## Screening films that contain oxygen by electron affinity

Task: pick out, from 13 films that contain oxygen, one with an electron affinity of 4.78 eV (within 0.20 eV). The electron affinity comes from LDA runs in Quantum ESPRESSO, one crystal per run.

Earlier calculations give the band gap of each candidate. They are listed below.

```
candidate       crystal structure    film  band gap (eV)
HfSnO4(100)                  Cmmm  13.4 Å          1.471
LaTaO4(001)                P2_1/c  11.4 Å          3.844
InHO2(100)                 Pmn2_1   6.5 Å          1.883
Al2CO(11-20)                P-6m2   5.1 Å          1.804
LaYO3(001)                   C2/m   5.7 Å          3.337
ZrTiO4(100)                  P2_1   9.7 Å          2.515
Sr2HfTiO6(100)               I4/m   8.3 Å          3.052
AlGaO3(11-20)                 R3c   9.7 Å          2.377
LiAsO3(11-20)                 R-3   7.2 Å          2.744
RbScO2(11-20)                R-3m   9.6 Å          2.568
HfTiO4(010)                    Pc   9.8 Å          3.648
MgO(001)                rock salt   4.2 Å          3.486
SiGeO4(100)                Pmn2_1   4.1 Å          0.485
```

Among films that contain oxygen, a larger band gap mostly goes with a smaller electron affinity. We use this to choose the next candidate.

SiGeO4(100) comes first. Its electron affinity is 7.01 eV. A larger band gap should bring the value down. So we try Al2CO(11-20), at 1.804 eV. The result is 3.26 eV. The last two results, joined by a straight line, point to a band gap of roughly 1.269 eV. Next: HfSnO4(100) (1.471 eV), result 6.29 eV. No match, then. The band gap of the wanted crystal ought to lie between 1.471 eV and 1.804 eV. That follows from the results and from the rule that guided the search. Yet none of the remaining candidates has a band gap in that range. The best result was for HfSnO4(100): 6.29 eV.